Using MACE-MPA-0 in MACE, we calculate the density of candidates from a set of 13 crystals of three elements, one at a time, until one lies within 0.400 g/cm³ of 6.744 g/cm³. Before starting, here is the mean atomic mass of every candidate, taken as known.

| candidate | mean atomic mass (u) |
|---|---|
| MgHfO3 (I4/mcm) | 50 |
| FePtB (Ima2) | 87 |
| GaBP2 (P3m1) | 36 |
| PtRhPb4 (Cmme) | 188 |
| Mg2ZnPd (P4/mmm) | 55 |
| Ga3In2As5 (Imm2) | 81 |
| Al2B3As5 (R3m) | 46 |
| Hf2MoN3 (Immm) | 82 |
| Ge5Pb2C (P3m1) | 99 |
| Rb5ICl4 (P4/mmm) | 70 |
| ZnAl2O4 (spinel) | 26 |
| TiFeSb (half-Heusler) | 75 |
| BaCaGa8 (Cmmm) | 74 |

For crystals of three elements, earlier results suggest that the mean atomic mass and the density rise together: a higher mean atomic mass mostly means a higher density. The choice of candidate follows this rule.

Our first candidate, Ga3In2As5, gives a density of 5.174 g/cm³. The value is below the target, so we go to a higher mean atomic mass. Ge5Pb2C, with 99 u, gives 6.759 g/cm³. This is the crystal we were looking for, so the search stops here.